## Matching a prescribed Young's modulus within crystals of space group Pmm2

Calculations with EAM in LAMMPS, carried out for one candidate at a time, are used to find which of 13 crystals of space group Pmm2 has a Young's modulus of 111.81 GPa within 3.00 GPa. The volume per atom of every candidate is known from earlier calculations and is given in the following table.

| candidate | volume per atom (Å³) |
|---|---|
| Cu2AgAu | 14.731 |
| FeCoNi2 | 11.149 |
| Cu4Ag3Pt | 14.340 |
| Co2Ni2Cu3Pd | 11.915 |
| FeCoNi2PdPt3 | 12.790 |
| CoCu3 | 11.755 |
| Fe3Cu5 | 11.873 |
| FeCoPd | 12.689 |
| Fe2PdPt | 12.895 |
| FeCoNiCu | 11.416 |
| Fe3CoNi7Pd | 11.505 |
| Fe2CoNi3Pd2 | 12.239 |
| AgPtMo2 | 16.679 |

For crystals of space group Pmm2, previous results show a lower Young's modulus in most cases where the volume per atom is larger. This relation directs the search. The first candidate is FeCoNi2, with a Young's modulus of 168.58 GPa. Since the result is too high, Cu4Ag3Pt is chosen next for its larger volume per atom (14.340 Å³). Its calculation yields 96.40 GPa. A result below the target calls for a crystal with a smaller volume per atom. The next candidate, Fe2PdPt (12.895 Å³), gives 112.56 GPa. This crystal thus meets the target of 111.81 GPa within the tolerance and ends the search after three runs.